This search concerns GaAl3As4 (Amm2). We want the biaxial strain in the (100) plane at which its density is 3.939 g/cm³, within 0.010 g/cm³. All runs use PET-MAD-S 1.6 in UPET. You can run the calculation at -2.4, -1.2, 0, +1.2 and +2.4 %, but at no other setting.

Run 1 is at 0 %. We get 4.083 g/cm³. So far the result is too high. We use a known fact here: stretching a crystal usually lowers its density. This points to +2.4 %, which gives 3.944 g/cm³. This is within the tolerance, so the search ends.